# Finding the right biaxial strain in the (001) plane for a chosen electronic permittivity in TlI (rock salt)

Our target is an electronic permittivity of 4.992 for TlI (rock salt), within 0.008, and the setting to vary is the biaxial strain in the (001) plane. Each run is an r2SCAN calculation in the unnamed plane-wave code. The structures used here come from an earlier relaxation with PBE, a different method from the one used for the values. The choice is limited, as the calculations can be carried out only at -0.5, 0, +0.5 and +1 %.

The first run, at +0.5 %, gives 5.040. That is too high, and a single run does not show which way to go, so a second is made at 0 %. It gives 5.093. On a straight line through the last two points, the target falls at about +0.95 %. The closest setting we can use is +1 %, and it yields 4.988. The result is within the tolerance, so the search finishes after three runs.